For a set of 9 crystals that contain sulfur, a candidate with a net spin moment per atom of 0.25 μB, within 0.01 μB, was sought. The calculations were performed with the unnamed plane-wave code and r2SCAN+D3(BJ), one candidate at a time. Values of the mean nearest-neighbour distance are available from earlier calculations for all candidates and are collected in the following table.

```
candidate  structure  mean nearest-neighbour distance (Å)
V3ReS8          Pmm2                               2.3441
V2S5            C2/c                               2.1363
VW3Se2S6        P3m1                               2.4115
TiReS4         P-6m2                               2.4047
VS2         P6_3/mmc                               2.3512
TaReW2S8       P-6m2                               2.4141
VPtSe3S         P3m1                               2.4679
V3GeS8          Immm                               2.3190
VSnS4           C2/m                               2.4309
```

Earlier results for crystals that contain sulfur show that those with a larger mean nearest-neighbour distance mostly have a smaller net spin moment per atom. This trend was used to guide the choice of candidates.

For VSnS4, the first candidate, the net spin moment per atom was calculated as 0.17 μB. As the value was too low, TiReS4 was taken next because of its smaller mean nearest-neighbour distance of 2.4047 Å. A value of 0.12 μB was obtained. The value for TiReS4 runs against the assumed trend and lies further from the target, which shows that more than the mean nearest-neighbour distance is involved. Further candidates were considered. A crystal with a smaller mean nearest-neighbour distance was required, since the result was too low. For V3GeS8, with 2.3190 Å, the calculation yielded 0.26 μB. Agreement within the tolerance was thereby obtained, and the search among the crystals was ended after three runs.